Screening of crystals of space group P3m1 for elastic constant C12

The objective is to find, among 9 crystals of space group P3m1, a crystal whose elastic constant C12 is 129 GPa within 6 GPa. Each candidate is calculated separately with SevenNet-0 in SevenNet.

The following table summarises the mean nearest-neighbour distance of the candidates, taken from earlier calculations.

```
candidate,mean nearest-neighbour distance (Å)
Al2In4Sb5P,2.72
Nb2Cu3Ag,2.70
AlTlAsP,2.51
Cd2SeS,2.60
Li6GaIn5,2.90
GaBP2,2.06
ZnHg2S3,2.47
ScAl4BN6,1.83
NiCu3PtIr,2.58
```

Among crystals of space group P3m1, a larger mean nearest-neighbour distance has in earlier results mostly gone with a lower elastic constant C12. The choice of candidates is guided accordingly.

Starting with NiCu3PtIr, the calculation yields an elastic constant C12 of 190 GPa. The result lies above the target, so Al2In4Sb5P is taken next because of its larger mean nearest-neighbour distance of 2.72 Å. It gives 34 GPa. The linear estimate based on the last two results corresponds to a mean nearest-neighbour distance of approximately 2.63 Å. The next candidate is therefore Cd2SeS, with 2.60 Å, which gives 40 GPa. After three runs, no untried candidate lies within the expected range of mean nearest-neighbour distance, which runs from 2.58 Å to 2.60 Å. The nearest value recorded was 190 GPa, for NiCu3PtIr. The search therefore ends here without a result.